The question is: what biaxial strain in the (0001) plane brings the effective electron mass of LaYAl2O6 (R32) to 1.28 mₑ, to within 0.01 mₑ? The calculations use PBE in VASP. For this question, the set of allowed settings is fixed: -1.5, -1, -0.5 and 0 %.

The first run, at 0 %, gives 1.31 mₑ. The result of the first run, made at the edge of the range of settings, was above the target. This leaves settings on one side only. Of these, -0.5 % is run next, with the result 1.28 mₑ. The result meets the target of 1.28 mₑ within the tolerance. The search stops here.